**Dependence of the density of CaLaAuSi3 (Amm2) on biaxial strain in the (001) plane**

Using LDA in VASP, we search for the biaxial strain in the (001) plane at which CaLaAuSi3 (Amm2) has a density of 6.270 g/cm³, to within 0.009 g/cm³. Calculations are available only at -2.25, -1.5, -0.75 and 0 %.

At 0 %, the first calculation yields 6.084 g/cm³. The value so far is too low. Since stretching a crystal usually lowers its density, the next run used -1.5 %, which gave 6.205 g/cm³. A straight line through the last two runs reaches the target at about -2.31 %. The nearest available setting, -2.25 %, gives 6.264 g/cm³. This result lies within the tolerance, which ends the search after three runs.